Search among crystals that contain cadmium for a given minimum direct gap

Among 12 crystals that contain cadmium, we look for one with a minimum direct gap of 2.325 eV, to within 0.070 eV. Candidates are calculated one after another with r2SCAN in VASP 6.6.1. The crystal structures had been relaxed with PBEsol beforehand. Known in advance for every candidate: the mean atomic mass.

```
candidate    structure  mean atomic mass (u)
CdPb2SeS2         P3m1                   112
MgCdSeS           Pmm2                    62
CdP2            I4_122                    58
Cd6TeS5           P3m1                    80
MgZnCd2Se4        P3m1                    79
Cd3SeS2           P2/m                    80
Cd3HgTe4         P-43m                   131
CdPbSe2           P3m1                   119
Mg2BeCd4Se7        R3m                    76
Zn2Cd2TeSe3         Pm                    90
Zn3CdS4             Pm                    55
BaCdSbF         P4/nmm                    98
```

Within crystals that contain cadmium, earlier results show that candidates with a higher mean atomic mass mostly have a smaller minimum direct gap. The next candidate is chosen accordingly.

The search begins with CdP2, which gives 1.874 eV. The value is below the target. The next candidate, Zn3CdS4, has a lower mean atomic mass of 55 u and yields 2.349 eV. This is the crystal that was looked for. The search took two runs.